Among 8 crystals that contain scandium, which one has a formation energy of −3.22 eV/atom, within 0.08 eV/atom? To answer this, we calculate the formation energy with SOGGA in VASP, one candidate after another.

The mean atomic mass requires no new calculation. The table shows it for every candidate.

```
candidate,mean atomic mass (u)
YSc2InN4 (P4/mmm),43.7
ScHfSn (P4/nmm),114.1
ScHfAl (P4/nmm),83.5
BaSrScBiO6 (R3),57.5
ScHfSb (P4/nmm),115.1
LaScO3 (P-6m2),46.4
Ba2ScBiO6 (R-3),62.5
Sr2ScBiO6 (R-3),52.5
```

Among crystals that contain scandium, a higher mean atomic mass mostly goes with a higher formation energy. We use this to guide the search. The starting candidate is ScHfSn. The value obtained is −0.57 eV/atom. Too high. We move to a lower mean atomic mass and select LaScO3, with 46.4 u. There the value is −3.22 eV/atom. With this result the target is met. The search ends here.